Our target is a Fermi velocity of 11.312 ×10⁵ m/s for AuSn (NiAs type), with a tolerance of 0.020 ×10⁵ m/s. The quantity to vary is the shear strain between [0001] and [11-20]. Calculations are done with optB86b-vdW in VASP. The calculations are limited to the settings 0, +1.5, +3 and +4.5 %.

Step 1: run at 0 %. The value is 11.398 ×10⁵ m/s. The first setting lies at the end of the range. Its value is too high. So the search continues on the one side that is left, with +1.5 %. This gives 11.367 ×10⁵ m/s. A linear estimate from the last two runs gives about +4.2 %. The nearest setting we can use is +4.5 %. There the value is 11.118 ×10⁵ m/s. The results at +1.5 % and +4.5 % bracket the target. The next run is at +3 %, between the two. This gives 11.268 ×10⁵ m/s. The results for +1.5 % and +3 % lie on either side of 11.312 ×10⁵ m/s. These two settings are neighbours. Neither is within the tolerance. We therefore keep +3 %, whose result is 11.268 ×10⁵ m/s. The target would be reached at about +2.3 % on a straight line between them.